Which of 12 crystals that contain zinc has a band gap of 1.146 eV, within 0.100 eV? I calculate the band gap with LDA in GPAW, one candidate at a time. The crystal structures used here had already been relaxed with PBEsol.

For every candidate I already know the mean atomic mass, as the following table shows.

```
candidate            mean atomic mass (u)
Zn3Hg3Te4Se2 (P3m1)                 122.2
ZnCo3Au3Pd (P4mm)                   117.4
ZnPbTeSe (R3m)                      119.8
Mg2ZnCdTe4 (Pm)                      92.1
ZnCu (CsCl type)                     64.5
Zn3BiAs2P (P-6m2)                    83.7
Zn2Be2SeS3 (P3m1)                    40.5
Zn3Te2Se (C222)                      88.4
MgZn3O4 (P3m1)                       35.6
TiZnO3 (C2/m)                        32.2
K4ZnP2 (R-3m)                        40.5
Zn2BeHgTe4 (C2)                     106.3
```

For crystals that contain zinc, earlier results suggest that the band gap is mostly smaller where the mean atomic mass is higher. I let this guide the search.

I begin the search with Zn2BeHgTe4 and obtain a band gap of 0.872 eV. The value falls short of the target, so I move to Mg2ZnCdTe4, whose mean atomic mass of 92.1 u is lower. The calculation gives 1.119 eV. With this crystal I have found the one with 1.146 eV, after two runs in all.